## The share of Ni replaced by Co needed for a chosen lattice parameter c in Fe3Ni8Pt (Pmmm)

For Fe3Ni8Pt (Pmmm), which share of Ni replaced by Co brings the lattice parameter c to 10.5279 Å, within 0.0030 Å? We calculate it with PBEsol, using the unnamed code. Only 0, 3.12, 6.25 and 12.5 % are possible settings for a run here.

The first calculation is at 3.12 %, and it gives 10.5597 Å. That is too high. One run does not tell us which way to go, so we try 12.5 % next and get 10.5115 Å. The runs at 3.12 % and 12.5 % enclose the target. A run at 6.25 %, between them, gives 10.5260 Å. That is inside the tolerance. No further runs are needed.